Goal for GeTe (R3m): find the pressure that gives a lattice parameter a of 4.1929 Å, to within 0.0030 Å. Runs are done in SevenNet 0.13.0 at the SevenNet-l3i5 level. Runs can be done only at 0, 1, 2 and 4 GPa.

First run at 0 GPa: 4.2123 Å. Pressure usually shortens the lattice parameters. With the value too high, that points to 2 GPa as the next setting. Result: 4.1753 Å. A straight line through the last two runs reaches the target at about 1.0 GPa. The nearest available setting is 1 GPa, which gives 4.1927 Å. That is within the tolerance of the target, so the search stops here.